Which of the crystals with the zinc-blende structure has the wanted elastic constant C11

The target was an elastic constant C11 of 56.14 GPa, within 8.00 GPa. The candidates were 12 crystals with the zinc-blende structure. I calculated one at a time, with PET-OMAD-S in UPET.

The table lists the volume per atom of every candidate. These values come from earlier calculations.

```
candidate  volume per atom (Å³)
ZnSe                       22.4
GeSn                       28.5
GaN                        11.4
CdSe                       28.1
PdSi                       19.5
NbC                        13.8
GaSb                       28.5
BSb                        17.8
BeS                        14.2
BeO                         6.9
ScN                        14.2
GaSi                       21.7
```

Among crystals with the zinc-blende structure, a larger volume per atom mostly goes with a lower elastic constant C11. That guides the choice here. The first candidate was GaN. Its elastic constant C11 came out at 260.45 GPa. The value was too high, so the next candidate needed a larger volume per atom. CdSe has 28.1 Å³. Its result was 62.04 GPa. This one fits, so I stopped here.